Here the question is at what thickness of a film with (010) faces the surface energy of WMoSi4 (Cmmm) comes to 2.66 J/m² within 0.01 J/m², and it is answered by PBEsol calculations run in GPAW. Only the settings 3.9, 7.8, 11.7 and 15.6 Å were accessible in the calculations.

At 3.9 Å, the initial value is 2.63 J/m². Here the opening run sat at a limit of the range and came out too low. The search therefore turns to the remaining side, where 7.8 Å gives 2.66 J/m². With this value inside the tolerance, the search is complete.